This search looks among 14 crystals of space group P3m1 that contain nitrogen for one whose band gap equals 4.73 eV, within 0.20 eV. Candidates are calculated one after the other with HSE06@PBE in GPAW. Before these calculations, the structures had been relaxed with a different method, r2SCAN. The following table gives the mean atomic mass of every candidate, which is known in advance.

| candidate | mean atomic mass (u) |
|---|---|
| AlGa4BN6 | 33.39 |
| Al7BN8 | 19.48 |
| AlGa2N3 | 34.74 |
| AlBPN | 20.69 |
| Al5BN6 | 19.15 |
| Al5GaN6 | 24.06 |
| Al3GaB2N6 | 21.36 |
| AlGaBN3 | 24.92 |
| In2BN3 | 47.08 |
| AlIn4BN6 | 48.43 |
| YGaN2 | 46.66 |
| GaIn4B3N8 | 42.09 |
| Al5In3N8 | 36.96 |
| Al2BN3 | 17.80 |

For crystals of space group P3m1 that contain nitrogen, earlier results indicate that the band gap is mostly smaller where the mean atomic mass is higher. The search uses this to decide which candidate to try. The first candidate is AlGa2N3, with a calculated band gap of 3.63 eV. To bring the value up, the next candidate should have a lower mean atomic mass. The choice is AlGaBN3, at 24.92 u, which gives 4.19 eV. Because the value is too low, the search turns to Al3GaB2N6, which has a lower mean atomic mass (21.36 u). The calculation gives 5.01 eV. The last two results, joined by a straight line, meet the target at a mean atomic mass of about 22.58 u. Of the remaining crystals, Al5GaN6 (24.06 u) is closest. It gives 4.86 eV. That meets the target of 4.73 eV within the tolerance, and the search stops after four runs.